The share of Mg replaced by Cd at which MgCl2 (CdI2 type) reaches the wanted density

In this part we want to find the share of Mg replaced by Cd at which the density of MgCl2 (CdI2 type) reaches 3.5 g/cm³, within 0.1 g/cm³. To answer this we ran calculations with PBE+D3(BJ) in Quantum ESPRESSO 7.5. The calculations could be done at 0, 33.3, 66.7 and 100 % only.

At 0 %, the result is 2.4 g/cm³.

The value from the first run, at the extreme setting, was too low. With only one direction left to go, we moved on to 66.7 %. This run gave 3.5 g/cm³. That lies within the tolerance of the target, so no more runs are needed.